### Searching single layers for a given electron affinity

Which of these 9 single layers reaches an electron affinity of 3.95 eV, within 0.06 eV? We find out by running PW91 in GPAW 26.7.0 on one candidate after another. For the structures, we relied on a prior relaxation with PBEsol. For reference, these are the band gaps of the candidates from earlier calculations.

| candidate | band gap (eV) |
|---|---|
| CaMg2I6 | 3.68 |
| PbSO4 | 3.75 |
| SnSO4 | 4.41 |
| InCl | 2.77 |
| CaMg2Cl6 | 5.59 |
| CaMg2Br6 | 4.68 |
| Mg2Cd2I5Cl3 | 2.16 |
| BiSbTe3 | 0.84 |
| Ti2Se3S | 0.40 |

For single layers, earlier results suggest a simple rule: a larger band gap mostly means a smaller electron affinity. We follow it here.

Our first calculation, for SnSO4, gives 3.34 eV.

That is too low, so next we take a crystal with a smaller band gap: CaMg2I6, whose band gap is 3.68 eV. It gives 2.79 eV.

The rule of thumb fails for CaMg2I6, whose result moves away from the target. The band gap is not everything, so the search goes on. Since the result is below the target, we pick Mg2Cd2I5Cl3, with a smaller band gap of 2.16 eV. Result: 3.97 eV.

This crystal meets the target, and we stop after three runs.